For TiO2 (I4_1/amd), the aim is to locate the thickness of a film with (001) faces at which the minimum direct gap equals 2.072 eV within 0.010 eV. The runs below were done with PBEsol+U in SIESTA. Structural relaxation was done separately, with PBEsol, prior to the calculations reported here. Calculations for this entry are available only at 4.8, 7.2, 9.6 and 11.9 Å.

A first calculation at 11.9 Å returns 2.052 eV. The opening run sat at the end of the available range and fell short of the target. Only one direction is left to try, so 9.6 Å follows, with a result of 2.077 eV. The value is close enough to the target of 2.072 eV, which ends the search after two runs.